Which of 10 crystals of three elements has a density of 6.8 g/cm³ within 0.3 g/cm³? To answer this, the density was calculated candidate by candidate using PBEsol in VASP.

For all candidates, the mean atomic mass is already known and is given in the following table.

```
candidate,structure,mean atomic mass (u)
CsBC7,Amm2,25
TlCu7O4,C2/m,59
VW2Si3,Cm,84
Ti5Al6Rh,P4/mmm,42
VWGe,I4mm,102
Nb2Al3Ni,P6_3/mmc,54
TiGe3O8,P-43m,33
LaVGe4,F222,80
Ta6AlPt,P-4m2,163
CdSiAs2,Aem2,73
```

Among crystals of three elements, a higher mean atomic mass has mostly gone with a higher density in earlier results, and the selection was made accordingly.

1. First, CdSiAs2 was calculated. The result is 5.0 g/cm³.
2. Since the value falls short of the target, VW2Si3 was taken next because of its higher mean atomic mass of 84 u. The result is 10.0 g/cm³.
3. From a straight line through the previous two results, the target corresponds to a mean atomic mass of about 77 u. LaVGe4, at 80 u, is nearest among those left. Its result is 7.0 g/cm³.

With this result within the tolerance, the search is complete. It required three runs.